## Biaxial strain in the (001) plane as a control on the density of MnCo2Si (Heusler)

This section traces a search for the biaxial strain in the (001) plane at which the density of MnCo2Si (Heusler) equals 7.98 g/cm³, within 0.02 g/cm³, based on LDA calculations performed in the unnamed code. Calculations are available only at the following settings: -2.4, -1.2, 0, +1.2 and +2.4 %.

At -1.2 %, the initial run returns 8.07 g/cm³.

The current value is too high, and the physics offers a clear guide here: stretching a crystal usually lowers its density. Following this, the search turns to 0 %, where the value is 7.99 g/cm³. The value falls within the tolerance, and the search stops here, having used two runs.